## Search over pressure for a target density in TiN (rock salt)

For TiN (rock salt), the pressure was sought at which the density equals 5.49 g/cm³ to within 0.02 g/cm³, using the unnamed code with r2SCAN. Runs can be carried out at -2, -1, 0, 0.9, 2.1, 4.5, 9, 15, 22.5 and 30 GPa and at no other settings.

The first setting tested was 0 GPa, giving 5.42 g/cm³. As the result is too low and pressure raises the density, the search was moved accordingly. With 4.5 GPa, 5.50 g/cm³ was obtained. This lies within the tolerance, and the search was completed. An exact value of 5.49 g/cm³ would be expected at approximately 3.938 GPa, by interpolation between the runs.